Target: a degree of spin polarisation near the Fermi level of 38 % within 1 %, among 8 crystals that contain iron. Each candidate was calculated individually with vdW-DF-cx using VASP.

The candidates and their volumes per atom, as obtained in earlier calculations, are as follows.

```
candidate	volume per atom (Å³)
Fe2Ni3Pt3 (P-4m2)	12.7
Fe2Co3Ni3 (P-4m2)	10.6
FePt (CsCl type)	13.8
FeCoNiPd (Pmmm)	11.8
FeCoNiPt (Pmmm)	12.0
FePd (R-3m)	13.3
Fe2Ni3Au3 (P-4m2)	13.4
MnFeCoNi (Pmmm)	10.4
```

Among crystals that contain iron, a larger volume per atom has mostly gone with a higher degree of spin polarisation near the Fermi level in earlier results, and the selection was made accordingly.

1. Starting with FeCoNiPd, the degree of spin polarisation near the Fermi level comes out as 58 %.
2. The value lies above the target. MnFeCoNi, whose volume per atom is smaller at 10.4 Å³, was calculated next and gives 38 %.

This crystal meets the criterion, and the search stops here.